# Among erbium-doped crystals, one crystal with the wanted change in volume per atom

Among 15 erbium-doped crystals, the search is for a crystal with a change in volume per atom of 8.44 %, allowing 0.20 %. Each candidate's change in volume per atom is computed in turn with PBEsol in the unnamed plane-wave code.

Earlier calculations provide the distance to the site's neighbours of each candidate, as listed below.

| candidate | crystal structure | defect | mean distance to neighbours (Å) |
|---|---|---|---|
| LiNbO3 | R3c | Er-doped, cell of 40 atoms | 2.120 |
| HfO2 | P4_2/nmc | Er-doped, cell of 24 atoms | 2.219 |
| IrO2 | P4_2/mnm | Er-doped, cell of 24 atoms | 2.124 |
| La2O3 | P-3m1 | Er-doped, cell of 45 atoms | 2.416 |
| LaAlO3 | R-3c | Er-doped, cell of 40 atoms | 2.635 |
| PbTe | rock salt | Er-doped, cell of 32 atoms | 3.156 |
| Al2O3 | Pbcn | Er-doped, cell of 40 atoms | 2.199 |
| WSi2 | I4/mmm | Er-doped, cell of 27 atoms | 2.693 |
| CaF2 | fluorite | Er-doped, cell of 24 atoms | 2.376 |
| CdS | rock salt | Er-doped, cell of 32 atoms | 2.743 |
| ZnSnP2 | I-42d | Er-doped, cell of 32 atoms | 2.666 |
| SiO2 | P3_221 | Er-doped, cell of 27 atoms | 2.043 |
| YB6 | Pm-3m | Er-doped, cell of 28 atoms | 2.996 |
| BaTiO3 | Amm2 | Er-doped, cell of 40 atoms | 2.128 |
| InP | zinc blende | Er-doped, cell of 32 atoms | 2.674 |

In erbium-doped crystals, as earlier calculations show, a larger distance to the site's neighbours mostly coincides with a smaller change in volume per atom. The search takes this tendency as its guide.

The search starts with Er-doped CaF2, which gives 1.06 %. Too low, then. Moving to a smaller distance to the site's neighbours leads to Er-doped LiNbO3 (2.120 Å), for which the calculation returns 1.63 %. Since the value is too low, the next candidate should have a smaller distance to the site's neighbours. Er-doped SiO2, with 2.043 Å, gives 8.32 %. That matches the target of 8.44 %, so this crystal is the one being looked for.